## Finding the biaxial strain in the (100) plane that gives Mg4Te3Se (P-4m2) the wanted volume per atom

To find the biaxial strain in the (100) plane that brings the volume per atom of Mg4Te3Se (P-4m2) to 32.60 Å³, within a tolerance of 0.04 Å³, a sequence of TPSS calculations was run with VASP 6.6.1. Only the settings -0.75, 0, +0.75 and +1.5 % are accessible to the calculations, which restricts the comparison to these points.

At +1.5 %, the initial calculation yields 32.85 Å³. The result so far was too high, and since stretching a crystal usually gives it more volume, the next run used 0 %, which gave 32.31 Å³.

On a linear estimate the target lies at about +0.81 %, and at +0.75 %, the nearest setting available, one obtains 32.58 Å³. As this result falls within the tolerance around the target of 32.60 Å³, the search stopped at this point.